At which biaxial strain in the (100) plane does the density of Cs2Au2Br3Cl3 (Fmm2) reach 4.798 g/cm³, within 0.020 g/cm³? We answer this with PBE calculations in GPAW 26.7.0. Only a fixed set of settings can be used. These are -3.6, -2.4, -1.2 and 0 %.

At −2.4 %, the first run gives 4.909 g/cm³. So far the result is too high. Because stretching a crystal usually lowers its density, the next setting is −1.2 %. It gives 4.831 g/cm³. The last step went the right way, but not far enough. So we go on to 0 %. It gives 4.754 g/cm³. No setting meets the target. The target of 4.798 g/cm³ lies between the results for −1.2 % and 0 %, which are neighbours. Neither result is within the tolerance. The closest is −1.2 %, with 4.831 g/cm³. A straight line between the two results reaches 4.798 g/cm³ at about −0.7 %.